The aim here is to find the biaxial strain in its plane at which the mean nearest-neighbour distance of ScSbSe3 (single layer) equals 2.738 Å to within 0.001 Å. The calculations use r2SCAN as implemented in VASP 6.6.1. Calculations are available only at -0.8, 0, +0.8 and +1.6 %.

The search starts at 0 %, where the result is 2.730 Å. So far the value is too low. It is known that stretching a crystal usually moves its atoms apart. The next run accordingly used +0.8 % and obtained 2.737 Å. With this result inside the tolerance, the search is complete.